The aim is to find the biaxial strain in the (100) plane at which the band gap of Al2Ga2AsP3 (Pm) reaches 0.67 eV, within 0.03 eV. This is determined by calculations with LDA in CP2K 2026.2. The structures used here had been relaxed previously with a separate method, PBEsol. The setting can take only the values 0, +1.2, +2.4 and +3.6 %, and no others are available for calculation.

At 0 %, the first run yields 1.22 eV. At the limit of the range the value obtained was higher than required. The search therefore moves inward to +2.4 %, for which the calculation gives 0.93 eV. A linear estimate from the last two runs places the target near +4.6 %. The closest available setting is +3.6 %, which gives 0.68 eV. This satisfies the tolerance. In total the search comprised three runs.

The runs described above are listed in the following table in the order in which they were carried out.

```json
[
  {"strain (%)": 0, "band gap (eV)": 1.22},
  {"strain (%)": 2.4, "band gap (eV)": 0.93},
  {"strain (%)": 3.6, "band gap (eV)": 0.68}
]
```